Among 11 crystals of space group Pm-3m, one with a longitudinal speed of sound of 4.21 km/s, within 0.20 km/s, was sought. The longitudinal speed of sound was calculated for one candidate at a time with UPET 0.3.1 at the PET-OMAD-S level.

The table below gives the volume per atom of each candidate, as obtained in earlier calculations.

```
candidate  volume per atom (Å³)
Rb3LiI4                   44.40
Y4Bi3As                   28.73
Li8Te3S                   20.38
Na4H3Cl                   17.37
ScPb3S4                   23.71
K3AgBr4                   31.26
ScTi3N4                    9.65
Nb4C3N                    10.89
Ca4Se3O                   22.84
Sn3PbSe4                  26.85
Sc3InN                    17.21
```

Among crystals of space group Pm-3m, a larger volume per atom has mostly been found together with a lower longitudinal speed of sound in earlier results. The choice of the next candidate is guided by this.

The search was started with K3AgBr4. Its longitudinal speed of sound was found to be 2.80 km/s.

The value falls short of the target. Accordingly, ScPb3S4, whose volume per atom is smaller at 23.71 Å³, was calculated next and yielded 3.73 km/s.

A linear estimate from the last two results placed the target at a volume per atom of about 19.81 Å³. The nearest candidate left was Li8Te3S (20.38 Å³), which gave 4.11 km/s.

The target of 4.21 km/s is thus met within the tolerance, and the search is concluded after three runs.